## Finding the thickness of a film with (100) faces that gives Si3GeC2 (Imm2) a chosen surface energy

Using PBEsol in VASP 6.6.1, we search for the thickness of a film with (100) faces that gives Si3GeC2 (Imm2) a surface energy of 1.520 J/m², within 0.020 J/m². At settings other than 4.8, 6.4, 8 and 9.6 Å, no runs could be done.

We start at 6.4 Å, which gives 1.624 J/m². This lies above the target. To find out which way to go, a second run is made at 4.8 Å, and it gives 1.837 J/m². The direction was wrong. A run on the other side, at 8 Å, gives 1.621 J/m². Going in the same direction, the next run is at 9.6 Å, since the last step was not large enough. The result is 1.525 J/m². The difference from the target is within the tolerance, and the search was complete after four runs.